**TaVC2 (P-6): finding the right share of V replaced by Cr for a target lattice parameter a**

At which share of V replaced by Cr does the lattice parameter a of TaVC2 (P-6) come to 5.1024 Å, give or take 0.0020 Å? We answer this with PET-OMat-S runs in UPET. The available settings are limited to 0, 33.3, 66.7 and 100 %, and the answer must be sought among these.

Starting point 33.3 %, result 5.1294 Å. That is too high, and one run doesn't show which way to go, so we tried 66.7 % next. It gives 5.1101 Å. Right direction, not far enough yet. Next is 100 %: 5.0979 Å. No setting hits the target. 66.7 % and 100 % are neighbours and their results bracket 5.1024 Å, yet both miss the tolerance. Best of the two is 100 % with 5.0979 Å. Interpolating linearly, the target would be reached at about 88 %.